### Effect of share of Ga replaced by In on the lattice parameter a of AlGa2P3 (Imm2)

Sought here is the share of Ga replaced by In at which AlGa2P3 (Imm2) attains a lattice parameter a of 3.910 Å, within 0.010 Å, as calculated with r2SCAN in the unnamed code. Runs are restricted to 0, 25, 50, 75 and 100 %, and no intermediate settings can be computed.

At 75 %, the first run gives 4.019 Å. Too high so far. A single run cannot show the direction, so the next run is at 100 %, which gives 4.067 Å. A straight line through the last two runs reaches the target at about 18 %. The nearest available setting is 25 %, which gives 3.916 Å. The target of 3.910 Å is met within the tolerance, and no further runs are needed.

For reference, the complete set of runs is tabulated here in chronological order.

| share replaced (%) | a (Å) |
|---|---|
| 75 | 4.019 |
| 100 | 4.067 |
| 25 | 3.916 |